For Y2Sc2In3N7 (Imm2), the share of In replaced by Ga is sought at which the mean nearest-neighbour distance comes to 2.164 Å within 0.006 Å. The runs use PBEsol in the unnamed code. Calculations are available only at the following settings: 0, 33.3, 66.7 and 100 %.

Starting at 0 %, the value comes out as 2.295 Å. Because the first setting lay at the limit of the range and the value came out too high, only one side is left to search. The run at 66.7 % gives 2.198 Å. A straight line through the last two runs reaches the target at about 90 %. The nearest available setting, 100 %, gives 2.166 Å. The result meets the target of 2.164 Å within the tolerance, so no further run is needed. The search took three runs.